The task was to find the biaxial strain in the (0001) plane that brought the strain normal to the plane of WS2 (P6_3/mmc) to -1.0 %, within 0.1 %. Each run was a PBE+D3(BJ) calculation done in GPAW 26.7.0. We restricted ourselves to -3, -1.5, +1.5 and +3 %, because no calculations could be carried out at any other setting.

The first run, at -1.5 %, gave 0.5 %.

At this point the value was too high. We knew that a crystal that is stretched in a plane usually gets thinner across it, so we chose +3 % as the next setting, on the side that this pointed to. It gave -0.9 %.

The value lay within the tolerance, and the search was complete after two runs.